**Target volume per atom for CdS (zinc blende): search over isotropic strain**

This search targets a volume per atom of 23.2 Å³, within 0.1 Å³, for CdS (zinc blende), varying the isotropic strain. All runs use PBEsol in the unnamed code. Runs can be performed at -2.5, -2, 0 and +2.5 %, and at no other setting.

A first calculation at +2.5 % gives 26.6 Å³. It is known that a stretched lattice has more volume per atom. As the value was too high, the search moved to 0 %, and the result was 24.7 Å³. The linear estimate from the last two runs is about −1.97 %. The run is made at −2 %, the nearest available setting, and gives 23.2 Å³. This lies within the tolerance of the target value, and the search ends here.